The aim is to find, among 11 crystals of space group P3m1, a crystal with a density of states near the Fermi level of 0.372 states/eV per atom, allowing 0.010 states/eV per atom. Calculations with TPSS in VASP are done for one candidate after another. Structural relaxation had been carried out beforehand with rev-vdW-DF2, and these structures were used without change. The following table gives the mean atomic mass, already available for all candidates.

| candidate | mean atomic mass (u) |
|---|---|
| Lu2AlAuSe5 | 107.64 |
| InBPN | 42.65 |
| ZrSi3Ge2C2 | 43.10 |
| PtReSe4 | 116.20 |
| ReSnS4 | 72.19 |
| TaMoTe2Se2 | 115.01 |
| NbWSe2S2 | 83.13 |
| GaGe2SbTe5 | 108.30 |
| VSnSe3S | 73.10 |
| ReSnTe4 | 135.89 |
| AlBPN | 20.69 |

Earlier results give a useful pointer here: among crystals of space group P3m1, those with a higher mean atomic mass tend, in most cases, to have a higher density of states near the Fermi level as well.

1. For ReSnTe4, the first candidate, the calculated density of states near the Fermi level is 0.830 states/eV per atom.
2. Since the value is too high, we move to a crystal with a lower mean atomic mass, namely ZrSi3Ge2C2 at 43.10 u. Its result is 0.365 states/eV per atom.

The search thus ends with this crystal, which matches the target of 0.372 states/eV per atom within the tolerance. In total it took two runs.